# Finding the strain along [001] under uniaxial stress that gives AlGaB2N4 (Cm) a target electronic permittivity

The task is to find the strain along [001] under uniaxial stress that gives AlGaB2N4 (Cm) an electronic permittivity of 5.234, to within 0.006. The runs use PBEsol in VASP. Calculations are available only at the following settings: -3, -1.5, 0, +1.5 and +3 %.

The first run, at -3 %, gives 5.111. The opening run took the outermost setting and fell short of the target. This leaves a single direction open. Moving to -1.5 % gives 5.127. Moving further in the same direction, to +1.5 %, gives 5.191. Drawing a straight line through the last two results puts the target near +3.5 %. At the nearest setting, +3 %, the result is 5.237. With this value inside the tolerance, no further runs are needed.

The table below lists every run described above, in the order in which it was made.

```
strain (%)  electronic relative permittivity
-3                                     5.111
-1.5                                   5.127
1.5                                    5.191
3                                      5.237
```